### Finding the share of O replaced by S that gives CdO (rock salt) a chosen mean nearest-neighbour distance

Using LDA in SIESTA, we determine the share of O replaced by S at which CdO (rock salt) attains a mean nearest-neighbour distance of 2.41 Å, to within 0.02 Å. We compute this quantity only at 0, 25, 50, 75 and 100 %.

At 75 %, the calculation yields 2.60 Å. This lies above the target, and one point cannot show how the value changes, so a second run follows at 100 %. It gives 2.67 Å. A linear estimate from the last two runs puts the target near 7 %, so we run at 0 %, the closest available setting, and obtain 2.31 Å. A straight line through the last two runs reaches the target at about 28 %. The nearest available setting, 25 %, gives 2.41 Å. With this value inside the tolerance around the target of 2.41 Å, the search concludes.